The aim was to find the biaxial strain in the (001) plane at which the mean nearest-neighbour distance of Sr2RuSnO6 (I4/m) reached 2.1497 Å, within 0.0006 Å. This was answered with MACE-MPA-0 calculations in MACE. Only the settings -1.6, -0.8, 0, +0.8 and +1.6 % were available for the runs.

The first run, at −0.8 %, gave 2.1390 Å. Because stretching a crystal usually moves its atoms apart and the value so far was too low, the setting 0 % was tried next. It gave 2.1448 Å. The last two runs, joined by a straight line, met the target near +0.68 %. The next run used +0.8 %, as near as was available, and gave 2.1485 Å. This moved toward the target without reaching it, so the search went further, to +1.6 %, which gave 2.1500 Å. With this the target was reached within the tolerance. The search took four runs in total.

The following table lists the runs in the order they were made.

```
strain (%)  mean nearest-neighbour distance (Å)
−0.8                                     2.1390
0                                        2.1448
0.8                                      2.1485
1.6                                      2.1500
```